Tuning the minimum optical phonon frequency of HfO2 (P4_2/nmc) by means of the strain along [001] under uniaxial stress

For HfO2 (P4_2/nmc), we look for the strain along [001] under uniaxial stress giving a minimum optical phonon frequency of 64.60 cm⁻¹, accepting results within 2.00 cm⁻¹. The calculations use PBEsol in VASP 6.6.1. The workflow supports runs at the following settings only: -1.5, 0, +1.5 and +3 %.

We start at 0 %, which gives 93.94 cm⁻¹. Since the value is too high and one run gives no sense of direction, +3 % is tried next. The result is 63.58 cm⁻¹.

That is within the tolerance of the target value, and no further runs are needed. Between the runs made, the value of 64.60 cm⁻¹ itself would be reached at approximately +2.90 %.